The question considered here is which biaxial strain in the (11-20) plane brings the mean nearest-neighbour distance of MnZnSe2 (P3m1) to 2.453 Å, to within 0.001 Å. It is answered by calculations in GPAW with PBEsol. Runs were possible at -2.4, -1.6, -0.8 and 0 % only, and the discussion below is confined to these settings.

As a starting point, the calculation at 0 % gives 2.462 Å.

At -1.6 %, the calculation gives 2.446 Å. This setting was selected because the preceding value was too high and because stretching a crystal usually moves its atoms apart.

Linear estimation from the two latest runs suggests a setting of about -0.90 %. The nearest available choice, -0.8 %, is calculated next and yields 2.454 Å.

This is sufficiently close to the target value of 2.453 Å, and the search ends here.